The task: find the pressure at which BaSe (rock salt) has a lattice parameter a of 6.58 Å, give or take 0.01 Å. Each trial is an AM05 calculation run in Quantum ESPRESSO. Only the settings 0, 0.5, 1 and 2 GPa are open to us, so we work with these.

Run one is at 0 GPa and yields 6.60 Å.

The value so far is too high. Since pressure usually shortens the lattice parameters, the next setting should be 1 GPa. It gives 6.54 Å.

A linear estimate from the last two runs puts the target at roughly 0.33 GPa. The nearest setting we can use is 0.5 GPa, which gives 6.57 Å.

That is close enough. The setting 0.5 GPa gives 6.57 Å, and the target of 6.58 Å is met after three runs.